Here we search for the pressure that gives SnS (rock salt) a volume per atom of 22.92 Å³, within 0.08 Å³, using r2SCAN in GPAW. Keep in mind that runs can be done at 0, 1.5, 3 and 4.5 GPa and nowhere in between.

At 0 GPa, the first result is 24.44 Å³. Because pressure lowers the volume per atom, a value that is too high points to 3 GPa. That run gives 23.34 Å³. A straight line through the last two runs reaches the target at about 4.1 GPa. The nearest available setting is 4.5 GPa, which gives 22.87 Å³. 22.87 Å³ at 4.5 GPa meets the target. In total we needed three runs.